The search looks among 8 films with (11-20) faces for one with a surface energy of 0.65 J/m², within 0.09 J/m². Candidates are calculated one by one with MACE-MPA-0 in MACE. Earlier calculations provide the mean nearest-neighbour distance of all candidates. They are listed here.

```
candidate            crystal structure   film  mean nearest-neighbour distance (Å)
CrMo3C2N2(11-20)                 P-3m1  4.2 Å                                2.007
Zr2Hf2CN3(11-20)                 P-3m1  4.7 Å                                2.134
Sr2Ag2PbAs(11-20)                P-6m2  9.4 Å                                2.876
Cd5Se2S3(11-20)                    R3m  4.3 Å                                2.522
MgTiNi2Bi2(11-20)                  R3m  4.3 Å                                2.449
BaCaGa4P4(11-20)                 P-3m1  7.9 Å                                2.481
Zn3Cd2Te3Se2(11-20)                R3m  4.4 Å                                2.555
Sc3AlN4(11-20)                    R-3m  4.7 Å                                2.050
```

The choice among films with (11-20) faces is guided by earlier results. Within films with (11-20) faces, a larger mean nearest-neighbour distance mostly comes with a lower surface energy. First, Cd5Se2S3(11-20) is calculated: 0.22 J/m². The target lies above this value, so BaCaGa4P4(11-20), at a smaller mean nearest-neighbour distance of 2.481 Å, is calculated next: 0.65 J/m². This crystal satisfies the target, and no further candidates are needed.